Calculations with PET-MAD-S 1.6 in UPET are used to find, among 12 crystals of space group Cm, one whose volume per atom equals 15.9 Å³ within 0.6 Å³. One candidate is calculated at a time.

For every candidate, the mean atomic mass is available in advance, as shown here.

| candidate | mean atomic mass (u) |
|---|---|
| GeSn3C6 | 50.08 |
| In5Ag4Sn3 | 113.48 |
| Ta3Nb3AsP5 | 87.61 |
| Na2HgSiTeSe3 | 79.90 |
| B6AsP5 | 24.55 |
| Ge3TeSeS | 76.09 |
| Si2Ge3Pb5 | 131.01 |
| GaIn3As4 | 89.23 |
| AlGa2InSb2As2 | 84.33 |
| GaSb11 | 117.42 |
| Mg2TeS | 52.07 |
| Ge3Sb2Te3Se3 | 98.28 |

Among crystals of space group Cm, a higher mean atomic mass has mostly gone with a larger volume per atom in earlier results, and the search uses this as a guide. The search starts with Ge3TeSeS, which gives 24.6 Å³. To bring the result down, a crystal with a lower mean atomic mass is chosen, namely GeSn3C6 at 50.08 u, and it yields 16.1 Å³. GeSn3C6 gives 16.1 Å³, which meets the target of 15.9 Å³, after two runs.